**Finding a target electron affinity among sheets that contain platinum**

To find, among 8 sheets that contain platinum, the one with an electron affinity of 4.472 eV, within 0.030 eV, I calculated the candidates one by one using PBE+D3(BJ) in VASP. From earlier calculations, the mean nearest-neighbour distance of each candidate is already known, as the table below shows.

```
candidate                      form  mean nearest-neighbour distance (Å)
Zr2PtSnS8                  2 layers                                2.466
PtSn2Se4S2             single layer                                2.543
PtTe2       turned 180°, Te over Te                                2.690
Pt3SnSe6S2             single layer                                2.480
Pt5Se8S2                   2 layers                                2.474
HfPtS4                     2 layers                                2.426
NiPtO4                 single layer                                1.928
Pt2SnSe6               single layer                                2.538
```

For sheets that contain platinum, earlier results show the mean nearest-neighbour distance and electron affinity mostly move in opposite directions: where the mean nearest-neighbour distance is larger, the electron affinity is mostly smaller. That guided the choice.

The first candidate was Zr2PtSnS8, with an electron affinity of 5.245 eV. Being too high, the result pointed to a crystal with a larger mean nearest-neighbour distance. That was PtTe2, at 2.690 Å, with a result of 4.213 eV. The last two results, joined by a straight line, point to a mean nearest-neighbour distance of about 2.634 Å. Among the remaining crystals PtSn2Se4S2 is closest, with 2.543 Å, and it gave 4.666 eV. No match turned up. Based on the rule behind the search and on what we have so far, the mean nearest-neighbour distance of the crystal we are after ought to lie between 2.543 Å and 2.690 Å. The untried candidates all fall outside that range, so the search stops here, with PtSn2Se4S2 at 4.666 eV as the closest result.